Which of 11 crystals of space group I-4m2 that contain phosphorus has a maximum zone-centre phonon frequency without LO shift of 273.91 cm⁻¹, within 2.00 cm⁻¹? We calculate the maximum zone-centre phonon frequency without LO shift for one candidate at a time, with MACE-MPA-0 in MACE. Earlier calculations supply one number per candidate: its bulk modulus. The table gives these numbers.

```
candidate  bulk modulus (GPa)
Ga2InAs2P               63.69
In3Sb2P                 47.06
GaIn2Sb2P               49.67
In3SbP2                 55.91
GaIn2As2P               59.98
AlIn2Sb2P               51.45
In5AsP4                 65.69
GaIn2Bi2P               44.07
GaIn4As4P               56.73
BaNiCuP2                71.63
Ga5As4P                 68.68
```

For crystals of space group I-4m2 that contain phosphorus, earlier results point one way. When the bulk modulus is higher, the maximum zone-centre phonon frequency without LO shift is mostly higher too. That helps decide which candidate to try. First up is AlIn2Sb2P, with a maximum zone-centre phonon frequency without LO shift of 301.87 cm⁻¹. Too high. In3Sb2P has a lower bulk modulus, namely 47.06 GPa, so it comes next. It gives 273.58 cm⁻¹. So the search has found its crystal. It took two runs.